To find the biaxial strain in the (001) plane that gives Al3Ga5N8 (Cm) a strain normal to the plane of −0.6 % (within 0.1 %), I ran VASP 6.6.1 with PBE at several settings. Keep in mind that the settings are limited to -2.4, -1.2, +1.2 and +2.4 %.

The starting point was −2.4 %, which gave 1.1 %. So far the value is too high. Since a crystal that is stretched in a plane usually gets thinner across it, the next setting should be −1.2 %. It gives 0.6 %. A linear estimate from the last two runs puts the target near +1.7 %. I used +1.2 %, the closest setting available. The result was −0.6 %. This lies within the tolerance of the target. The search took three runs.

For reference, this is the full list of runs in the order they were done.

\begin{tabular}{lr}
\hline
strain (\%) & normal strain (\%) \\
\hline
-2.4 & 1.1 \\
-1.2 & 0.6 \\
1.2 & -0.6 \\
\hline
\end{tabular}